Which of 11 crystals of space group P3m1 that contain nitrogen has a mean nearest-neighbour distance of 2.09 Å, within 0.02 Å? The mean nearest-neighbour distance is calculated with r2SCAN in the unnamed plane-wave code, one candidate at a time. The mean atomic mass of each candidate is already known:

| candidate | mean atomic mass (u) |
|---|---|
| Ga2AsN | 57 |
| HfCrCN | 64 |
| GaInB2N4 | 33 |
| YAlGaN3 | 38 |
| Sc4InBN6 | 32 |
| AlIn2Sb2N | 86 |
| Ta3VN2 | 104 |
| TiCoN2 | 34 |
| ZrHf2C2N | 81 |
| Al5InSbN5 | 37 |
| AlGaIn2N4 | 48 |

Among crystals of space group P3m1 that contain nitrogen, those with a higher mean atomic mass have mostly had a larger mean nearest-neighbour distance in earlier results, and the search uses this.

For GaInB2N4, the first candidate, the mean nearest-neighbour distance is 1.68 Å.

The value lies below the target, so AlIn2Sb2N is chosen for its higher mean atomic mass, 86 u. It yields 2.38 Å.

Following a linear estimate, the target should lie at a mean atomic mass of about 64 u. No remaining crystal is closer to this than HfCrCN, at 64 u. Its result is 2.12 Å.

The last two results, joined by a straight line, suggest a mean atomic mass of about 61 u. The nearest candidate still available is Ga2AsN at 57 u. It gives 2.09 Å.

This meets the target within the tolerance, so the search ends here with this crystal.